# Lattice parameter c of Ge5C7 (Cm) as a function of pressure

The task is to locate the pressure for which the lattice parameter c of Ge5C7 (Cm) equals 7.7304 Å, with a tolerance of 0.0100 Å. All runs use PBEsol in the unnamed plane-wave code. Calculations are available only at 0, 2, 4 and 6 GPa, so the question can be answered only for these settings.

Starting at 0 GPa, the calculation returns 7.8057 Å.

It is known that pressure usually shortens the lattice parameters. With the current value too high, the search therefore continues at 4 GPa, where the result is 7.6536 Å.

Drawing a straight line through the two most recent results puts the target near 2.0 GPa. The closest setting that can be used, 2 GPa, yields 7.7304 Å.

With this value inside the tolerance, no further runs are needed.